This section looks for the biaxial strain in the (10-10) plane that brings the band gap of SiPbC2 (P3m1) to 0.719 eV within 0.004 eV. Each run is a PBE calculation in the unnamed plane-wave code. Runs can only be done at the following settings: -1.5, -1, -0.5 and 0 %.

We start at 0 % and get 0.616 eV. The first run used the setting at one end of the range, and its result was too low. That leaves only the settings on one side, so the next run uses -1 %, which gives 0.708 eV. We moved in the right direction but are not there yet. The next run, further on at -1.5 %, gives 0.718 eV. The result lies within the tolerance, which completes the search.